Calculations with r2SCAN, carried out in the unnamed plane-wave code, are used to find the biaxial strain in the (010) plane at which Ga2O3 (C2/m) has a maximum zone-centre phonon frequency without LO shift of 709.61 cm⁻¹, to within 4.00 cm⁻¹. At settings other than -1.5, 0, +1.5 and +3 %, no runs could be done.

At 0 %, the first calculation yields 761.54 cm⁻¹.
Being too high, the result calls for a change of setting whose direction is not yet known. The run at -1.5 % gives 786.20 cm⁻¹.
A straight line fitted through the two latest points meets the target near +3.2 %. The closest setting available, +3 %, yields 710.02 cm⁻¹.
This lies within the tolerance, and the search ends after three runs.